Screening crystals of space group P4mm that contain oxygen for a target minimum direct gap

We search 8 crystals of space group P4mm that contain oxygen for a minimum direct gap of 2.503 eV, within 0.050 eV, with one PBEsol calculation in FLEUR per candidate. Before the calculations, each structure was relaxed with HSE06. For all candidates, the mean atomic mass is known beforehand and listed below.

```
candidate  mean atomic mass (u)
BaTaNO2                   72.86
CaTaNO2                   53.41
CaNbNO2                   35.80
NaNbO3                    32.78
CsNbO3                    54.76
KNbO3                     36.00
BaNbNO2                   55.25
SrTaNO2                   62.91
```

For crystals of space group P4mm that contain oxygen, earlier results indicate that the minimum direct gap is mostly smaller where the mean atomic mass is higher. This guides the choice. For the first candidate, BaTaNO2, the minimum direct gap is 1.353 eV. This is too low, so a crystal with a lower mean atomic mass follows: KNbO3 (36.00 u), which gives 2.486 eV. This crystal matches the target of 2.503 eV within tolerance and is the one sought, found after two runs.